# Finding the biaxial strain in the (100) plane that gives Cs2Pb2Br3Cl3 (Cm) a chosen minimum direct gap

We want to find the biaxial strain in the (100) plane at which Cs2Pb2Br3Cl3 (Cm) has a minimum direct gap of 2.111 eV, give or take 0.020 eV. To do so, we run calculations with HSE06@PBE in GPAW 26.7.0. These calculations start from structures that had already been relaxed, using LDA rather than the method applied here. The calculations can only be carried out at a fixed set of settings, namely -1.6, -0.8, 0, +0.8 and +1.6 %.

A first calculation at +1.6 % yields 2.306 eV. The first run already used a setting at one end of the available range, and its result came out too high. That leaves only settings on one side to try, so the next run uses 0 %. It gives 2.119 eV. That result lies within the tolerance, and the search ends here, after two runs.